Among 9 crystals of two elements, one with a mean nearest-neighbour distance of 2.279 Å ± 0.050 Å is sought. Each candidate is calculated in turn, using optB88-vdW in SIESTA 5.4.2.

Candidates and their known mean atomic mass:

| candidate | structure | mean atomic mass (u) |
|---|---|---|
| Ta2O5 | Pmm2 | 63 |
| ScAg2 | I4/mmm | 87 |
| BN | rock salt | 12 |
| Y2O3 | P-3m1 | 45 |
| TiPd | CsCl type | 77 |
| BN | wurtzite | 12 |
| SiSe2 | Ibam | 62 |
| KF | rock salt | 29 |
| NaIn | Fd-3m | 69 |

Among crystals of two elements, a higher mean atomic mass mostly goes with a larger mean nearest-neighbour distance, according to earlier results. The search uses this.

1. Starting with BN (wurtzite), the calculation gives 1.573 Å.
2. Below target. SiSe2, whose mean atomic mass is higher at 62 u, gives 2.337 Å.
3. A candidate with a lower mean atomic mass should bring the value down. The next one is Y2O3, whose mean atomic mass is 45 u, and it gives 2.281 Å.

This is the crystal that was sought. The search ends.